For W2MoN3 (P-62m), the aim is to find the thickness of a film with (10-10) faces at which the work function comes to 4.642 eV, within 0.001 eV, using r2SCAN calculations in VASP. Prior to the calculations reported here, each structure was relaxed with PBE. Within this work, runs are possible at 4.3, 8.6, 12.9 and 17.2 Å and at no other settings.

A first run is made at 4.3 Å and gives 4.531 eV. Because the opening run already used the outermost setting and came out too low, the search could move in one direction only. The next run used 12.9 Å, with the result 4.640 eV. Moving on in the same direction, the next run is at 17.2 Å and gives 4.642 eV. Since this result is close enough to the target of 4.642 eV, the search ends.